**Searching crystals of space group R3m that contain nitrogen for a target phonon-limited resistivity at 300 K**

Can one of 16 crystals of space group R3m that contain nitrogen reach a phonon-limited resistivity at 300 K of 20 μΩ cm? A match within 1 μΩ cm counts. We test candidates one after another with r2SCAN, run in the unnamed code. The Fermi velocity of every candidate is already known from earlier calculations. Here they are.

```
candidate  mean Fermi velocity (×10⁵ m/s)
Ti2InN                                2.9
TiVCN                                 4.3
TiNbCN                                6.5
HfTiN2                                5.0
ZrNbCN                                6.7
Ti2SiN                                5.8
TaMoN                                 3.7
Ti2AlN                                3.8
VWN                                   3.2
ZrTiCN                                6.8
TiTaCN                                6.8
HfTiCN                                6.7
ZrTiN2                                4.4
ZrTaCN                                7.6
Ti2GaN                                3.7
WMoN                                  4.0
```

Earlier results for crystals of space group R3m that contain nitrogen show a pattern. Those with a higher Fermi velocity mostly have a lower phonon-limited resistivity at 300 K. This guides the choice of the next candidate. The first candidate is ZrNbCN. Its phonon-limited resistivity at 300 K comes out at 32 μΩ cm. That is too high. So the next crystal should have a higher Fermi velocity. We pick ZrTaCN, with 7.6 ×10⁵ m/s. It gives 20 μΩ cm. That matches the target of 20 μΩ cm. The search ends here, after two runs.